The question was at which thickness of a film with (11-20) faces the ionisation energy of Mg2PBr (R3m) comes to 5.06 eV, within 0.02 eV. I answered it by calculations with PBE in GPAW with local orbitals. Please keep in mind that the runs are restricted to 4.2, 8.5, 12.7 and 16.9 Å.

The calculation at 4.2 Å, the first of the series, gave 5.40 eV. With the extreme setting of the first run giving too high a result, every remaining candidate lay on a single side of it. Of these, 8.5 Å was tried next, and the calculation returned 5.28 eV. This was a step in the right direction but not a sufficient one, so I went on to 12.7 Å. It gave 5.16 eV. The last step went the right way but not far enough, so I went further, to 16.9 Å. It gave 5.07 eV. The target is therefore reached at 16.9 Å, where the value is 5.07 eV. This required four runs.